At which pressure does the density of BaHfTi2O6 (R32) come to 6.986 g/cm³, within 0.020 g/cm³? We determine this with PET-OMat-S in UPET. Only the settings 0, 3, 6 and 9 GPa are open to calculation.

Our first run uses 0 GPa and returns 6.699 g/cm³.

The current result is too low. It is known that pressure raises the density. The search accordingly steps to 6 GPa, where the value becomes 6.981 g/cm³.

The result meets the target within the tolerance, and the search stops after two runs.